The search looked for a minimum optical phonon frequency of 126.1 cm⁻¹, within 4.0 cm⁻¹, among 15 crystals of space group Pmm2. Each candidate was calculated in turn in UPET 0.3.1 at the PET-OMat-S level. The bulk modulus of each candidate, known from earlier calculations, was as follows.

| candidate | bulk modulus (GPa) |
|---|---|
| CuAg5Sn2 | 73.9 |
| MnCuAuPt | 150.6 |
| Cu4Ag3Pt | 126.9 |
| TiNbAl2Ru4 | 183.8 |
| Ti2TaNbSi8 | 143.1 |
| In2Co3Pd3Sb2 | 108.5 |
| GaIn3SbP3 | 52.7 |
| Ti3TaSi4 | 144.8 |
| MnFe2CoNi8 | 170.1 |
| MnCo2Ni4Pd | 164.2 |
| Ti2Ni3PdSi2 | 165.9 |
| NiMoSiGe | 167.0 |
| AlCoNiPt | 180.1 |
| MgHgTeSe | 37.9 |
| Al4SbAs3 | 62.0 |

The choice of candidates followed earlier results for crystals of space group Pmm2, in which a higher bulk modulus mostly came with a higher minimum optical phonon frequency.

For the first candidate, NiMoSiGe, the result was 31.4 cm⁻¹. To raise the value, AlCoNiPt was calculated next, its bulk modulus being 180.1 GPa and thus higher. The result was 125.5 cm⁻¹. The result for AlCoNiPt, 125.5 cm⁻¹, met the target, so no further candidates were calculated.